# Searching crystals that contain aluminium for a chosen minimum direct gap

The aim was to find, among 13 crystals that contain aluminium, one whose minimum direct gap is 5.00 eV to within 0.10 eV, calculating candidates one after another with revTPSS in VASP 6.6.1. From earlier calculations, the candidates have the following values of volume per atom.

| candidate | volume per atom (Å³) |
|---|---|
| LaAl2BiO6 (I-42m) | 10.8 |
| LaAl2BiO6 (P-3m1) | 13.3 |
| AlIn4Sb5 (I-4m2) | 33.9 |
| AlIn4SbAs5P (Cm) | 27.7 |
| Al2SbP (R3m) | 24.8 |
| Al2O3 (R3m) | 9.2 |
| ScAlO3 (cubic perovskite) | 9.5 |
| AlSb (wurtzite) | 29.5 |
| Al2CS (P3m1) | 15.5 |
| AlBP2 (R3m) | 16.0 |
| AlAgS2 (I-42d) | 21.2 |
| GaAlSb2 (R3m) | 29.1 |
| AlN (NiAs type) | 8.5 |

Since crystals that contain aluminium with a larger volume per atom have mostly shown a smaller minimum direct gap in earlier results, the candidates are chosen with this in mind. We started with AlBP2, which gives 1.60 eV. Too low, so a smaller volume per atom was needed next. AlN, with a volume per atom of 8.5 Å³, yields 5.06 eV. The result falls within the tolerance, so this is the crystal the search was looking for.